The aim was to identify, among 14 crystals of space group Ia-3, a crystal whose density equals 6.69 g/cm³ to within 0.50 g/cm³. Calculations at the PBE level were run with VASP for one candidate at a time.

The table below gives the previously known mean atomic mass of each candidate.

| candidate | mean atomic mass (u) |
|---|---|
| Ni | 59 |
| Bi | 209 |
| Ta2N3 | 81 |
| Ir | 192 |
| V | 51 |
| Ga | 70 |
| Pd | 106 |
| Na | 23 |
| Re | 186 |
| Cu | 64 |
| P | 31 |
| Si | 28 |
| Ru | 101 |
| Cd | 112 |

Among crystals of space group Ia-3, a higher mean atomic mass has mostly been found together with a higher density in earlier results. The choice of the next candidate is guided by this.

The first candidate was P, for which a density of 2.77 g/cm³ was obtained. A result below the target was obtained, so Ta2N3 was selected, having a higher mean atomic mass of 81 u. The calculation gave 11.37 g/cm³. A linear estimate from the last two results indicated a mean atomic mass of about 54 u. The nearest remaining candidate, V (51 u), yielded 5.43 g/cm³. Drawing a straight line through the previous two results pointed to a mean atomic mass of about 57 u. Among those left, Ni (59 u) was closest. Its result was 6.92 g/cm³. Ni gives 6.92 g/cm³ and thereby meets the target. The search was ended after four runs.